# Crystals that contain silicon screened by volume per atom

We have 11 crystals that contain silicon to choose from. We want one with a volume per atom of 23.4 Å³, give or take 0.5 Å³. Each candidate is calculated in turn with PBEsol in VASP 6.6.1. Each candidate comes with a known mean atomic mass, listed here:

| candidate | structure | mean atomic mass (u) |
|---|---|---|
| MgZn2Al2Si3N8 | Pm | 25 |
| Si3C | R3 | 24 |
| La2AlSi | Amm2 | 83 |
| ZrSiO4 | P-6m2 | 31 |
| NiPtSi2 | Pmc2_1 | 77 |
| Si10GeC | Cm | 30 |
| Si2C | I4/mmm | 23 |
| Si4Pb | R3m | 64 |
| SiSe2 | P4_12_12 | 62 |
| Si6GeSn | R3m | 45 |
| SiGe2Pb | Pmm2 | 95 |

Earlier results give us a rule of thumb for crystals that contain silicon. When the mean atomic mass is higher, the volume per atom is mostly larger too. This guides which candidate we try. First candidate: Si3C. Its volume per atom is 14.5 Å³. That is too low. So next we pick a crystal with a higher mean atomic mass: Si4Pb, at 64 u. It gives 23.3 Å³. The search is over after two runs: this crystal is the one we were looking for.